# Finding the strain along [110] under uniaxial stress that gives TiO2 (P4_2/mnm) a set electronic permittivity

At which strain along [110] under uniaxial stress does TiO2 (P4_2/mnm) reach an electronic permittivity of 7.873, within 0.006? PBEsol calculations in VASP 6.6.1 answer this. The search is restricted to the settings 0, +1.5, +3 and +4.5 %.

The run at 0 % comes out at 7.957. Since the first run, at an end setting, already gave a value that is too high, only one side is left. Next: +1.5 %, giving 7.914. A linear estimate puts the target at about +2.9 %, so +3 % is next and gives 7.870. The result is close enough to 7.873, so the search is complete after three runs.